Using WC in Quantum ESPRESSO 7.5, runs at several settings of the share of Ca replaced by Cd are made until the volume per atom of CaF2 (fluorite) lies within 0.01 Å³ of 13.21 Å³. The available settings are limited to 0, 25, 50, 75 and 100 %.

The first run, at 75 %, gives 13.15 Å³. This lies below the target, and the direction is not yet known. The second run, at 100 %, gives 13.09 Å³. A linear estimate from the last two runs places the target near 50 %. The closest setting that can be run is 50 %, and it gives 13.21 Å³. This meets the target of 13.21 Å³ within the tolerance, and no further runs are needed.

Below, the runs described in this section are listed in the order of execution.

| share replaced (%) | volume per atom (Å³) |
|---|---|
| 75 | 13.15 |
| 100 | 13.09 |
| 50 | 13.21 |